The aim is to identify, among 11 crystals that contain tantalum, a crystal with a formation energy of -0.48 eV/atom within 0.03 eV/atom, calculating the formation energy of one candidate after another with PET-OMat-S in UPET.

Earlier calculations give the mean nearest-neighbour distance of each candidate, as listed in the table below.

| candidate | mean nearest-neighbour distance (Å) |
|---|---|
| TiTa3Si4 (Pm-3m) | 2.570 |
| Ta2NbN3 (Pmm2) | 2.087 |
| ZrTaSi4 (F222) | 2.611 |
| Zr2TaNbN4 (P-6m2) | 2.239 |
| TiTaSi (P3_212) | 2.737 |
| Ta3NbN4 (Imm2) | 2.213 |
| Ta6VSiC4 (P-6m2) | 2.294 |
| Ti2TaNbSi4 (Pmmm) | 2.579 |
| TiTaCN (R3m) | 2.171 |
| Ta3NbC4 (Pm-3m) | 2.242 |
| TaNb2C3 (C2/c) | 2.234 |

Earlier results for crystals that contain tantalum show that those with a larger mean nearest-neighbour distance mostly have a higher formation energy, and this guides the choice of candidates. The calculation for Ta2NbN3, the first candidate, yields a formation energy of -1.14 eV/atom. Since the result lies below the target, the next candidate should have a larger mean nearest-neighbour distance. The crystal TiTa3Si4, with 2.570 Å, gives -0.17 eV/atom. As the result is too high, the search moves to a smaller mean nearest-neighbour distance and takes Ta3NbC4 (2.242 Å), which comes out at -0.61 eV/atom. By a linear estimate from the last two results, the target corresponds to a mean nearest-neighbour distance near 2.339 Å. The closest remaining candidate is Ta6VSiC4 (2.294 Å), which yields -0.49 eV/atom. The result lies within the allowed deviation from the target, and this crystal ends the search.